At what strain along [010] under uniaxial stress does TiAlW (Fmm2) reach a volume per atom of 15.645 Å³, within 0.009 Å³? I addressed this with a series of PBEsol calculations in VASP. Calculations can be carried out only at the following settings: -2.4, -1.6, -0.8 and 0 %.

The initial calculation at −0.8 % resulted in 15.582 Å³.

The value obtained so far was too low. Since stretching a crystal usually gives it more volume, I chose 0 % as the next setting, which gave 15.642 Å³. With this value inside the tolerance, I stopped the search after two runs in total.